Target: transverse speed of sound of 2.083 km/s, tolerance 0.060 km/s. Candidates: 8 crystals of space group I-4m2 that contain antimony. Method: PBEsol. Program: GPAW. Calculations are made one candidate at a time. Candidates and their known mean atomic mass:

| candidate | mean atomic mass (u) |
|---|---|
| GaB2SbAs2 | 60.49 |
| Ga3SbAs2 | 80.13 |
| B3SbAs2 | 50.67 |
| AlIn2Sb3 | 103.65 |
| Al2InSbP2 | 58.75 |
| In3SbAs2 | 102.68 |
| GaIn2SbAs2 | 95.16 |
| Al3SbAs2 | 58.76 |

Among crystals of space group I-4m2 that contain antimony, a higher mean atomic mass has mostly gone with a lower transverse speed of sound in earlier results. The next candidate is chosen on this basis.

Starting with GaIn2SbAs2, the calculation yields a transverse speed of sound of 2.166 km/s. Since the value exceeds the target, the search moves to a higher mean atomic mass. In3SbAs2, at 102.68 u, gives 2.068 km/s. The result agrees with the target of 2.083 km/s within the tolerance. This crystal is therefore the one sought, found after two runs.